We want to find the number of layers that brings the electron affinity of MoS2 (P6_3/mmc) to 3.978 eV, give or take 0.010 eV, using HSE06@PBE in GPAW 26.7.0. Before these calculations, all structures had been relaxed with rev-vdW-DF2. Runs can be done at 1, 2, 3 and 4 layers, but not at any setting in between or beyond.

The search begins at 2 layers, with a result of 3.838 eV. Since the result is too low and the direction is not yet known, we make a second run at 1 layer. The result is 3.713 eV. That moved away from the target, so we turn around and try 3 layers, which gives 3.926 eV. The change helped, just not enough, so we push on to 4 layers. The result there is 3.976 eV. This result is close enough, so no further runs are needed.